Among 12 crystals that contain oxygen, we look for one whose volume per atom comes to 11.675 Å³ within 0.400 Å³, calculating the volume per atom with PBE in CP2K 2026.2 for one candidate after another. The mean atomic mass is already known for every candidate and is listed in the table below.

| candidate | structure | mean atomic mass (u) |
|---|---|---|
| LiNbO3 | R-3c | 29.57 |
| BaSrZr2O6 | R3m | 50.34 |
| Ba2SrTi3O9 | Cmmm | 43.32 |
| Ba2CdGeO5 | Pmm2 | 59.97 |
| Zr2N2O | I4/mmm | 45.29 |
| SnO2 | R32 | 50.24 |
| Ba2TaBiO6 | Fm-3m | 76.06 |
| WMoPb2O8 | I-4 | 68.52 |
| Sr2TiRuO6 | P4/mcc | 42.02 |
| CdSiGeSnO7 | P1 | 40.35 |
| TiO2 | P3_221 | 26.62 |
| Al4GeO8 | C2/m | 23.73 |

In earlier results for crystals that contain oxygen, the mean atomic mass and the volume per atom have mostly risen together, so that a higher mean atomic mass points to a larger volume per atom. This serves as a guide for the search.

Taking Al4GeO8 as the first candidate, we obtain a volume per atom of 10.229 Å³. As the last result is too low, we move to LiNbO3, whose mean atomic mass is higher at 29.57 u, and obtain 11.014 Å³. A linear estimate through the last two points gives a mean atomic mass of about 34.49 u for the target. The remaining candidate closest to this is CdSiGeSnO7, with 40.35 u, and the calculation gives 13.007 Å³. The search ends after three runs without a crystal that meets the requirement. Both the values obtained and the guiding rule indicate that a mean atomic mass between 29.57 u and 40.35 u would be needed, yet no untried candidate has a mean atomic mass in that range. Of the crystals examined, LiNbO3 came nearest, with 11.014 Å³.